Which pressure gives ZrPtGe (half-Heusler) a density of 10.96 g/cm³, within 0.02 g/cm³? We address this with LDA calculations in GPAW 26.7.0. Calculations are available only at 0, 2, 4 and 6 GPa.

The first run, at 0 GPa, gives 10.60 g/cm³.

The result to date is too low. The next step follows from the fact that pressure raises the density. Setting 2 GPa gives 10.73 g/cm³.

A linear estimate places the target near 5.5 GPa. The closest available setting is 6 GPa. The run gives 10.96 g/cm³.

This agrees with the target within the tolerance, and the search ends.